Which biaxial strain in the (0001) plane gives CaZn2 (P6/mmm) a Fermi velocity of 5.651 ×10⁵ m/s, within 0.040 ×10⁵ m/s? We find out by calculation with PBE in GPAW 26.7.0. Runs are available only at -2, -1, 0, +1 and +2 %.

First run: at 0 %, the result is 5.889 ×10⁵ m/s. This value is too high. One run does not show which way to go. So a second run is made at -1 %, and it gives 6.058 ×10⁵ m/s. The last two runs define a straight line. That line hits the target at roughly +1.4 %. The run at +1 %, the nearest setting, gives 5.676 ×10⁵ m/s. This meets the target within the tolerance. The search took three runs.